Screening crystals that contain cadmium by bulk modulus

Which of 12 crystals that contain cadmium has a bulk modulus of 51.1 GPa, to within 4.0 GPa? The bulk modulus is calculated for one candidate at a time, with SevenNet-0 in SevenNet. For each candidate the mean nearest-neighbour distance is known from earlier work, and the values are shown below.

| candidate | mean nearest-neighbour distance (Å) |
|---|---|
| MgBe8CdCu2 (P-4m2) | 2.308 |
| Ba4ZnCdSn2 (R-3m) | 3.615 |
| ZnCdO2 (R3m) | 2.052 |
| CdSi2PbO7 (C2) | 1.746 |
| Cd3Hg3Se2S4 (Cm) | 2.604 |
| CaMgCdO3 (C2/m) | 2.158 |
| Al2CdTe2Se2 (C2) | 2.531 |
| CdGeN2 (P2_1/c) | 1.969 |
| MgZn5Cd2S8 (P3m1) | 2.389 |
| Cd5Te4Se (R3m) | 2.814 |
| Rb2CdHgF6 (Fm-3m) | 2.453 |
| MgCd4HgSe4S2 (Cm) | 2.599 |

Earlier results for crystals that contain cadmium show that those with a larger mean nearest-neighbour distance mostly have a lower bulk modulus, and we use this to guide the choice. The first candidate is MgBe8CdCu2, whose bulk modulus comes out at 119.5 GPa. Too high. A larger mean nearest-neighbour distance should help, so Cd5Te4Se is next, with a mean nearest-neighbour distance of 2.814 Å. It gives 35.3 GPa. A straight line through the last two results puts the target at a mean nearest-neighbour distance of about 2.719 Å. Of the remaining candidates, Cd3Hg3Se2S4 comes nearest (2.604 Å), and it gives 47.1 GPa. As this falls within the tolerance, the search ends with this crystal, after three runs in total.